This section searches 13 crystals that contain gallium for a band gap of 2.130 eV, with a tolerance of 0.080 eV. The calculations use PBEsol in VASP 6.6.1 and proceed candidate by candidate.

The mean nearest-neighbour distance of each candidate has been calculated before. The table that follows reports these results.

```
candidate            structure  mean nearest-neighbour distance (Å)
GaCuTe2                 P4/mmm                               2.7705
YAl2GaO6                    Cm                               1.8623
GaAgTeS                   Aem2                               2.4323
Al3Ga4InP8                  Pm                               2.3666
LaGa2                     Imma                               2.7982
GdGaO3        cubic perovskite                               2.0614
Al5GaSbAs3P2                Cm                               2.4250
Ga2In2BiP3                  Cm                               2.4585
AlGa2BAs2N2                 Pm                               1.8877
ScGa2InS6                   R3                               2.4321
NaAlGa                  P4/nmm                               2.8038
Li3GaO3                    R32                               1.8022
LiGaS2                    R-3m                               2.4916
```

Among crystals that contain gallium, a larger mean nearest-neighbour distance has in earlier results mostly gone together with a smaller band gap. The search draws on this tendency.

1. For Al3Ga4InP8, the first candidate, the calculation yields 1.425 eV.
2. The value lies below the target. A smaller mean nearest-neighbour distance is called for, and GdGaO3, at 2.0614 Å, gives 1.703 eV.
3. The next candidate, AlGa2BAs2N2, has a smaller mean nearest-neighbour distance of 1.8877 Å, since the last result was too low. It gives 0.000 eV.
4. Contrary to the rule of thumb, AlGa2BAs2N2 takes the result further from the target. Other factors besides the mean nearest-neighbour distance must play a part. We go on. Since the value is too low, the next candidate should have a smaller mean nearest-neighbour distance. For Li3GaO3 (1.8022 Å), the result is 2.106 eV.

This value is close enough to the target of 2.130 eV. The search among the crystals ends here.